# Dependence of the lattice parameter a of Nb6P5C (P2/m) on pressure

For Nb6P5C (P2/m), the pressure yielding a lattice parameter a of 6.049 Å to within 0.004 Å is sought. PBEsol calculations with VASP are used for this purpose. Only the settings 0, 3, 6 and 9 GPa were accessible to the calculations.

At 0 GPa, a value of 6.109 Å is obtained. The current value was too high. Given that pressure usually shortens the lattice parameters, a run at 6 GPa was carried out, and 6.050 Å was found. The target of 6.049 Å is thus met within the tolerance, and no further runs were required.